Using PBE in SIESTA 5.4.2, we calculate the maximum atomic spin moment of Fe5Co3NiPt (Amm2) at several settings of the biaxial strain in the (001) plane, looking for the one that gives 2.644 μB within 0.006 μB. Before these calculations, the crystal structures had been relaxed with a different method, PBEsol. Runs are available at -2, -1, 0, +1 and +2 % and at no other settings.

Starting at 0 %, the calculation returns 2.719 μB.

That is too high. With one run we cannot yet tell which way to go, so we try -2 % next and get 2.643 μB.

This lies within the tolerance, so we are done.